Search for the share of In replaced by Al that yields a target formation energy in ScInN2 (Pmm2)

A target formation energy of -1.1190 eV/atom for ScInN2 (Pmm2), within 0.0400 eV/atom, is approached by varying the share of In replaced by Al, with each run computed using PBEsol in VASP. The accessible settings were limited to 0, 33.3, 66.7 and 100 %, and no intermediate values were considered.

At 100 %, a value of -1.6322 eV/atom is obtained.

The value from the first run at an extreme setting was found to be too low, which left settings on one side only. 33.3 % was taken next and gave -1.1193 eV/atom.

The target of -1.1190 eV/atom is thus met within the tolerance, and no further runs were required.